The question addressed is at which strain along [0001] under uniaxial stress the mean nearest-neighbour distance of NbMoN2 (P-3m1) reaches 2.212 Å, within 0.001 Å. This is answered by PBE calculations in VASP. Only the settings 0, +1, +2 and +3 % are available for the runs.

A first run was made at 0 %, giving 2.199 Å. It is known that stretching a crystal usually moves its atoms apart. As the current value is too low, +1 % is chosen for the next run, and a value of 2.205 Å is obtained. A linear estimate from the last two runs places the target near +2.2 %. The closest available setting is +2 %, where 2.211 Å was obtained. This agrees with the target of 2.212 Å within the tolerance. The search is therefore completed, after three runs.